**Picking one of the crystals that contain gold by its Young's modulus**

I searched 9 crystals that contain gold for one with a Young's modulus of 32.6 GPa, allowing 2.0 GPa either way. The Young's modulus of each candidate came from a separate PET-OMat-S calculation in UPET 0.3.1. Here is the volume per atom of each candidate, taken from earlier calculations:

```
candidate           volume per atom (Å³)
MnAu (CsCl type)                    16.6
CuAuPd4Sn2 (Amm2)                   16.6
NaAuSe (P4/nmm)                     22.0
Co5AuSn6 (P-3m1)                    18.2
InAu2Sb3 (Imm2)                     28.9
YMgInAu (F-43m)                     22.4
Cs2LuAuI6 (P4/mmm)                  46.9
GaCoAgAu (P4mm)                     15.2
CsNaAu2 (P4/mmm)                    31.1
```

The choice is guided by earlier results for crystals that contain gold: in those, a larger volume per atom mostly came with a lower Young's modulus.

The search begins with MnAu. Its Young's modulus is 76.2 GPa. The result is above the target. I therefore moved to a crystal with a larger volume per atom, namely CsNaAu2 (31.1 Å³), which gives 22.9 GPa. Drawing a straight line through the last two points, the target should lie near a volume per atom of 28.5 Å³. The closest remaining candidate is InAu2Sb3 at 28.9 Å³, which gives 31.4 GPa. At 31.4 GPa, the result for InAu2Sb3 is within the tolerance, and the search stops after three runs.